The search seeks, among 10 crystals that contain selenium, one with a density of 6.7 g/cm³ to within 0.1 g/cm³, calculating each candidate in turn with PW91 in VASP 6.6.1.

Known values of mean atomic mass for the candidates are as follows.

```
candidate             mean atomic mass (u)
GePbSe2 (P4/mmm)                       109
Mg2Hg2SeS3 (P3m1)                       78
AlGaIn2Se6 (P-6m2)                      80
HgCdSe2 (P-4m2)                        118
Cd2SnPb2Se5 (R3m)                      115
ZrPbSeO2 (P4/mmm)                       82
LiGaSeS (I2_12_12_1)                    47
ZrSiSe4 (Cmmm)                          73
ZrHfSe4 (P-4m2)                         98
Cd3TeSeS (P3m1)                         96
```

In earlier results for crystals that contain selenium, those with a higher mean atomic mass mostly showed a higher density. Candidates are chosen with this in mind.

Starting with LiGaSeS, the result is 3.5 g/cm³.

Since the value is too low, GePbSe2 follows, with its higher mean atomic mass of 109 u. The result is 6.8 g/cm³.

The search ends here, as this crystal fulfils the requirement.